The task in this entry is to find, among 9 crystals that contain tin, one whose formation energy is -0.2353 eV/atom within 0.0300 eV/atom. Each candidate is calculated separately with optB88-vdW in SIESTA. I list the candidates with their mean atomic mass, which is known in advance.

| candidate | structure | mean atomic mass (u) |
|---|---|---|
| CdSnS2 | P4mm | 74 |
| PdSn2 | I4/mmm | 115 |
| Cd3Ag2Sn | C2/m | 112 |
| In3Ni3Sn2 | Pmm2 | 95 |
| Cd3SnO | Pm-3m | 94 |
| MoSnS4 | P-6m2 | 57 |
| ZrTiSiSnO8 | P-1 | 34 |
| Mn3SnO | P-4m2 | 60 |
| GeSn2N4 | Pm | 52 |

The choice is guided by a trend seen earlier for crystals that contain tin. Where the mean atomic mass is higher, the formation energy is mostly higher as well.

I start with In3Ni3Sn2 and obtain 0.1900 eV/atom. That is too high, so I turn to a crystal with a lower mean atomic mass: CdSnS2, whose mean atomic mass is 74 u. It gives -0.4846 eV/atom. Since the result lies below the target, I choose a candidate with a higher mean atomic mass. It is Cd3SnO (94 u), and the result is -0.2562 eV/atom. That meets the target: Cd3SnO gives -0.2562 eV/atom, after three runs in all.